This search covers 10 crystals of space group P3m1. The target minimum direct gap is 0.99 eV, with a tolerance of 0.10 eV. One candidate at a time is calculated with HSE06, using VASP. The structures used here were not relaxed with the same method. Their relaxation had been done with r2SCAN.

The following table gives one known value per candidate, the mean atomic mass.

```
candidate,mean atomic mass (u)
Mg2ZnCdTe4,92
Cd2HgSe3,110
Mg4Hg2TeSe5,85
MgZn2SeS2,50
YAgS2,65
Al5BAs6,50
Al5BP6,28
Zn4SeS3,55
Al5BN6,19
Cd3Te2S,104
```

Earlier results for crystals of space group P3m1 help here. In them, mean atomic mass and minimum direct gap mostly move in opposite directions. The choice of candidate follows from this.

The first candidate is Al5BN6. Its minimum direct gap comes out at 5.54 eV. Since the result is too high, the next candidate has a higher mean atomic mass. It is Cd2HgSe3, whose mean atomic mass is 110 u. The calculation gives 0.79 eV. A linear estimate suggests a mean atomic mass of about 106 u. No remaining candidate is closer to this than Cd3Te2S, at 104 u. The calculation gives 1.00 eV. This value is close enough to 0.99 eV. The search is complete after three runs.